At which biaxial strain in the (11-20) plane does the density of ZrHfAl4C5 (R3m) come to 5.64 g/cm³, within 0.01 g/cm³? We answer this with SevenNet-l3i5 calculations in SevenNet. The available settings are -3, -2, -1 and 0 %. No others can be used.

We start at 0 %. The result is 5.48 g/cm³. The value so far is too low. We know that stretching a crystal usually lowers its density. The next setting is therefore −2 %. It gives 5.64 g/cm³. This matches the target of 5.64 g/cm³ within the tolerance. The search ends after two runs.